Which biaxial strain in its plane yields the wanted film height in Hf3Se5S (single layer)

Which biaxial strain in its plane gives Hf3Se5S (single layer) a film height of 3.099 Å? A deviation of up to 0.004 Å is accepted. The film height is calculated with PBE in GPAW 26.7.0. Calculations can be done for 0, +0.8, +1.6 and +2.4 % and for no other setting.

The first setting tried is 0 %. It yields 3.179 Å. The result is too high, and the first run sat at the edge of the range. So only one direction is left. Running +0.8 % gives 3.152 Å. A straight line through the last two runs reaches the target near +2.37 %. The nearest available setting is +2.4 %, which gives 3.098 Å. The target is 3.099 Å, and this result lies within the tolerance. We stop here.

All runs described above appear below, in order.

| strain (%) | height (Å) |
|---|---|
| 0 | 3.179 |
| 0.8 | 3.152 |
| 2.4 | 3.098 |